We vary the pressure for BaTi2PbO6 (Amm2). The goal is an electronic permittivity of 7.39, within 0.04. The calculations use PBEsol in Quantum ESPRESSO. The calculations can be done only at 0, 5, 10 and 20 GPa.

A first run at 0 GPa gives 6.66. The first run sits at one end of the available settings. Its value is too low. Settings on one side remain to be tried. Next comes 5 GPa, with a result of 6.99. A linear estimate from the last two runs points to about 11.1 GPa. We take the nearest setting, 10 GPa. The result is 7.23. The step went in the right direction. It was not large enough. At 20 GPa we get 7.40. The value lies within the tolerance. We stop after four runs.